To find which of 15 films that contain indium has an electron affinity of 2.131 eV within 0.060 eV, calculations with r2SCAN in VASP 6.6.1 were carried out candidate by candidate. The crystal structures had previously been relaxed with PBEsol.

For each candidate, the band gap is known from previous calculations and is shown in the table below.

| candidate | crystal structure | film | band gap (eV) |
|---|---|---|---|
| YScIn2N4(110) | – | 9 Å, Y at the surface | 0.24 |
| InN(10-10) | wurtzite | 12.3 Å | 0.37 |
| GaIn2As3(010) | Cc | 6.3 Å | 0.53 |
| GaInAs2(100) | – | 12 Å, As at the surface | 1.30 |
| Ga2In3SbAs4(100) | Imm2 | 8.5 Å | 1.06 |
| InI(001) | – | 12 Å, In at the surface | 1.74 |
| Ga2In2SbAs3(11-20) | R3m | 6.4 Å | 0.48 |
| AlInCu2O4(11-20) | R-3m | 4.6 Å | 0.55 |
| AlGaInAs3(100) | Imm2 | 8.2 Å | 1.23 |
| Ga2In3As2P3(11-20) | R3m | 4.1 Å | 1.97 |
| AlInB2Sb4(010) | Cm | 10.1 Å | 0.23 |
| Al5InO9(0001) | – | 13 Å, In at the surface | 2.46 |
| Al5InN6(010) | C2/m | 8.9 Å | 0.59 |
| AlGaInBiSb4(100) | I-4 | 12.8 Å | 0.73 |
| GaInSbN(11-20) | P3m1 | 7.8 Å | 0.27 |

In the search, use was made of the tendency, seen in earlier results for films that contain indium, of a larger band gap to go mostly with a smaller electron affinity. For GaInAs2(100), the first candidate, the calculation gave 3.928 eV. A crystal with a larger band gap was needed after this high value, and Al5InO9(0001), at 2.46 eV, was calculated, giving 2.097 eV. With this, the sought crystal was found after two runs in total.